We determine the pressure at which the mean nearest-neighbour distance of SrSn2PbO6 (P-6m2) reaches 2.226 Å within 0.001 Å, using r2SCAN calculations in VASP. Calculations are available only at the following settings: 0, 1.5, 3 and 6 GPa.

An initial run at 3 GPa gives 2.219 Å. The result so far is too low. Given that pressure usually brings the atoms closer together, 0 GPa is chosen next and yields 2.233 Å.

Taking the last two results as linear gives about 1.5 GPa for the target. The nearest available setting is 1.5 GPa, with 2.226 Å. With 2.226 Å at 1.5 GPa, the search ends after three runs.